# Finding the biaxial strain in the (0001) plane at which WSe2 (P6_3/mmc) reaches a given band gap

At which biaxial strain in the (0001) plane does WSe2 (P6_3/mmc) have a band gap of 1.384 eV, within 0.010 eV? The calculations below, done with HSE06+D3(BJ) in VASP, answer this. The structures used here were relaxed beforehand with r2SCAN+D3(BJ). Runs are possible only at 0, +0.75, +1.5 and +2.25 %.

The first run, at 0 %, gives 1.486 eV.

With the first run at the limit of the range giving a value that was too high, every remaining setting lies on one side of it. Next in line was +0.75 %, which gave 1.470 eV.

Since the last step helped but not enough, the next setting is +1.5 %, which gives 1.387 eV.

That is within the tolerance of the target, so the search ends here.